The question was which of 8 crystals that contain tantalum had an elastic constant C12 of 188.2 GPa, within 3.0 GPa. We calculated the elastic constant C12 one candidate at a time, with PBEsol in VASP.

Earlier calculations had already given us the formation energy of all the candidates. They are listed here.

```
candidate     structure  formation energy (eV/atom)
Ti2TaWN2           P4mm                     -0.6629
TaW2             I4/mmm                     -0.1144
TaVN               P3m1                     -0.9804
TaAs2            I4/mmm                     -0.3188
TaAlIr2          P4/mmm                     -0.8272
Ta3Cu2            P-3m1                      0.4714
Ba2TaVO6         P4/mmm                     -2.9448
TaInPt     half-Heusler                     -0.3821
```

For crystals that contain tantalum, earlier results suggested that when the formation energy was higher, the elastic constant C12 was mostly higher too. That steered the choice.

Our first calculation was for Ta3Cu2 and gave an elastic constant C12 of 212.5 GPa. The value was too high. Next came TaW2, a crystal with a lower formation energy (-0.1144 eV/atom), and it gave 189.7 GPa. This was the crystal we wanted, so we stopped there.